### Finding the pressure at which AlB3N4 (Imm2) reaches a set lattice parameter c

Sought is the pressure that brings the lattice parameter c of AlB3N4 (Imm2) to 4.697 Å, to within 0.001 Å, as calculated with PET-OMAD-S+D3(BJ) in UPET 0.3.1. The setting must be one of 0, 1, 2 and 4 GPa, as no other runs are possible.

The first run, at 0 GPa, gives 4.703 Å.

Next step: 2 GPa, chosen because the value is too high and pressure usually shortens the lattice parameters. This run gives 4.697 Å.

Since this lies within the tolerance of the target value, no further runs are needed.